The task is to find, among 11 crystals that contain silicon, a crystal with a volume per atom of 21.74 Å³, within 0.50 Å³. Candidates are calculated one at a time with PBE in the unnamed code.

The mean atomic mass of each candidate is already known and is listed below.

```
candidate   structure  mean atomic mass (u)
SiC         CsCl type                  20.0
BaSi3      Cu3Au type                  55.4
Mo3Si        P6_3/mmc                  79.0
CuSi3      Cu3Au type                  37.0
Si3N2           Pm-3m                  22.5
SiC2F          P6/mmm                  17.8
SiO2          P-42_1m                  20.0
SiBiS        P6_3/mmc                  89.7
Sc2SiF2      P6_3/mmc                  31.2
Mg2Si3           R-3c                  26.6
Hf2SiO4        spinel                  64.2
```

Among crystals that contain silicon, those with a higher mean atomic mass have mostly had a larger volume per atom in earlier results, and the search uses this as a guide. For SiC, the first candidate, the volume per atom comes out as 9.22 Å³. The result is too low. The next candidate, Mo3Si, has a higher mean atomic mass (79.0 u) and gives 14.98 Å³. Too low. Moving to a higher mean atomic mass, the next candidate is SiBiS (89.7 u), with a result of 21.43 Å³. This crystal therefore meets the criterion, and the search stops after three runs.